The question here is which of 10 crystals that contain oxygen has a density of 4.677 g/cm³ to within 0.090 g/cm³. We calculate the density candidate by candidate with MACE-MPA-0, using MACE. The mean atomic mass of each candidate is already available, as the following table shows.

| candidate | mean atomic mass (u) |
|---|---|
| Ba2SrHfTi2O9 (Cmmm) | 52.0 |
| Al2SnPbO6 (R3) | 47.6 |
| Ba3ZrRu2O9 (P4/mmm) | 56.6 |
| Cd2SnO4 (Pbam) | 58.2 |
| BaCo2SbAsO8 (R3) | 44.6 |
| CaCuSnO4 (I4mm) | 40.9 |
| Si3GeO8 (Pmm2) | 23.7 |
| In2CO (R3m) | 64.4 |
| BaNb2PbO6 (P4/mmm) | 62.6 |
| Ti2SnPbO6 (P4/mmm) | 51.8 |

Earlier work on crystals that contain oxygen shows that their mean atomic mass and density mostly rise together: a higher mean atomic mass tends to mean a higher density. This informs our choice. The search starts with BaNb2PbO6, which gives 7.344 g/cm³. To bring the result down, we pick a crystal with a lower mean atomic mass, namely Si3GeO8 (23.7 u), and obtain 4.643 g/cm³. That result lies within the tolerance, which makes this crystal the one sought. The search took two runs in total.